**Tuning the band gap of TaCu3S4 (P-43m) by share of S replaced by Se**

The aim is to find the share of S replaced by Se at which TaCu3S4 (P-43m) has a band gap of 1.754 eV, within 0.020 eV. Method: PBEsol in Quantum ESPRESSO 7.5. Calculations can be done at 0, 25, 50, 75 and 100 % and at no other setting.

Starting at 75 % gives 1.573 eV. The result is too low, and a single run cannot tell which way to move. At 100 % it is 1.546 eV. Wrong direction. The next run is on the other side, at 50 %, with 1.643 eV. The step helped but not enough. Going further, to 25 %, gives 1.768 eV. Close enough to the target. Search finished after four runs.